### Search over share of In replaced by Al for a target lattice parameter c in In6AsP5 (R3)

This record follows a search for the share of In replaced by Al that brings the lattice parameter c of In6AsP5 (R3) to 20.0612 Å, within 0.0800 Å. All runs used PBE in VASP. Results can be looked up for the settings 0, 16.7, 50, 83.3 and 100 %, but not for any intermediate setting.

The first run, at 100 %, gives 19.2683 Å. The first run was made at an extreme setting, and the result was below the target. Only one side of the range is left to try. With 83.3 % the value is 19.5285 Å. From a linear estimate based on the last two runs, the target should lie at about 49 %. Running at 50 %, the closest available setting, gives 20.0444 Å. The result lies within the tolerance, and no further runs are needed.